We want to know the strain along a shortest lattice vector under uniaxial stress at which Bi3AsSe6 (single layer) has a minimum direct gap of 1.02 eV, to within 0.01 eV. The runs below were done with PBE in CP2K 2026.2. Calculations are available only at the following settings: 0, +1.2, +2.4 and +4.8 %.

Starting at 0 %, we obtain 1.11 eV. With the first run at the edge of the range and its value too high, there is just one direction left. We continue with +1.2 % and obtain 1.07 eV. The last two runs, joined by a straight line, point to about +2.7 %. The nearest available setting is +2.4 %. It gives 1.02 eV. With this result the target of 1.02 eV is met, and the search ends.